Which biaxial strain in the (110) plane gives Ca4P2O (I4/mmm) a band gap of 1.286 eV, to within 0.006 eV? We find out by calculating with PBE in Quantum ESPRESSO 7.5. Before these calculations, we relax the crystal structures with a different method, LDA. The runs are limited to 0, +0.75, +1.5 and +2.25 %, and nothing in between.

At +0.75 %, our first calculation gives 1.198 eV.

We need a higher value but can't tell the direction from one run, so we check 0 %. It gives 1.153 eV.

Fitting a straight line to the last two results, we land at roughly +2.22 %. The closest setting is +2.25 %, and there we get 1.283 eV.

This one lands close enough to 1.286 eV, inside the tolerance, and the search ends.